In this search, the setting that changes is the biaxial strain in the (0001) plane, and the goal is a density of 5.547 g/cm³ for Ga3InTe2Se2 (P3m1), within 0.020 g/cm³. All runs use PBE+D3(BJ) in GPAW 26.7.0. The calculations can only be carried out at a fixed set of settings, namely -4.5, -3, -1.5 and 0 %.

A first calculation at 0 % yields 5.437 g/cm³.

With the current result too low, physics offers a clear hint: stretching a crystal usually lowers its density. Following that hint, the search moves to -3 %, which gives 5.653 g/cm³.

Following a straight line through the latest two runs leads to roughly -1.5 %. At -1.5 %, the closest setting, the value is 5.537 g/cm³.

The value now falls within the accepted range around the target, so the search is complete after three runs.

A summary of all these runs, in the order in which they were made, is given in the table.

| strain (%) | density (g/cm³) |
|---|---|
| 0 | 5.437 |
| -3 | 5.653 |
| -1.5 | 5.537 |